Search over pressure for a given mean nearest-neighbour distance of NiAgAsCl (R3m)

At which pressure does the mean nearest-neighbour distance of NiAgAsCl (R3m) come to 2.3928 Å, within 0.0050 Å? Calculations with PBEsol in SIESTA are used to answer this. The available settings are limited to 0, 5, 10 and 20 GPa.

Starting at 0 GPa, the result is 2.4047 Å. The last result is too high. Given that pressure usually brings the atoms closer together, the search moves to 10 GPa. This setting yields 2.3569 Å. With the target bracketed by 0 GPa and 10 GPa, the next setting is 5 GPa. The result is 2.3773 Å. The results for 0 GPa and 5 GPa enclose 2.3928 Å, yet both fall outside the tolerance, and these two settings are neighbours. The best available result is therefore 2.4047 Å, from 0 GPa. On a straight line between the two, the target is reached at about 2.2 GPa.

The table lists the runs above in the sequence in which they were made.

\begin{tabular}{lr}
\hline
pressure (GPa) & mean nearest-neighbour distance (Å) \\
\hline
0 & 2.4047 \\
10 & 2.3569 \\
5 & 2.3773 \\
\hline
\end{tabular}